## Maximum gap near the Fermi level among point defects in crystals that contain aluminium

Out of 12 point defects in crystals that contain aluminium, which one has a maximum gap near the Fermi level of 2.1 eV (within 0.1 eV)? To find out, we calculated the maximum gap near the Fermi level for the candidates one after the other, using r2SCAN in GPAW. We start from the distances to the site's neighbours of the candidates, which were calculated before:

\begin{tabular}{lrrr}
\hline
candidate & crystal structure & defect & mean distance to neighbours (Å) \\
\hline
Al3Ga3As4P2 & P3m1 & In-doped, cell of 36 atoms & 2.569 \\
Al3As2P & Cm & Cd-doped, cell of 36 atoms & 2.572 \\
Al2GaAs3 & P3m1 & Te-doped, cell of 24 atoms & 2.682 \\
Al5GaAs6 & P3m1 & 5\% Si & 2.418 \\
Al2GaF9 & Cmmm & Cl-doped, cell of 24 atoms & 2.184 \\
AlGa2As3 & Cmc2\_1 & Te-doped, cell of 24 atoms & 2.702 \\
Al4As3P & Pmm2 & 12.5\% Pb & 2.755 \\
AlCuTeS & I2\_12\_12\_1 & Cd-doped, cell of 32 atoms & 2.646 \\
GaAlAs2 & P3m1 & Be-doped, cell of 48 atoms & 2.307 \\
AlInSbAs & P3m1 & Sn-doped, cell of 36 atoms & 2.789 \\
AlAs & wurtzite & Be-doped, cell of 36 atoms & 2.306 \\
Al2AsP & Cm & Sn-doped, cell of 36 atoms & 2.570 \\
\hline
\end{tabular}

Previous results for point defects in crystals that contain aluminium suggest that the distance to the site's neighbours and the maximum gap near the Fermi level tend to move in opposite directions: a larger distance to the site's neighbours mostly means a smaller maximum gap near the Fermi level. We let this guide our choice.

We started with Te-doped Al2GaAs3, which gives 1.5 eV.

This is lower than we want, so we went to Cd-doped Al3As2P, whose distance to the site's neighbours of 2.572 Å is smaller. We get 1.8 eV.

From a straight line through the last two results, the target lies at a distance to the site's neighbours of about 2.462 Å. The nearest candidate left is Al5GaAs6 with 5% Si, with 2.418 Å, giving 1.1 eV.

The result for Al5GaAs6 with 5% Si is further from the target than before, which the rule of thumb did not predict. The distance to the site's neighbours is only part of the story, and the search goes on. Since the result falls short of the target, the next candidate should have a smaller distance to the site's neighbours. This is Be-doped AlAs (2.306 Å), which gives 2.1 eV.

So this is the crystal we were looking for.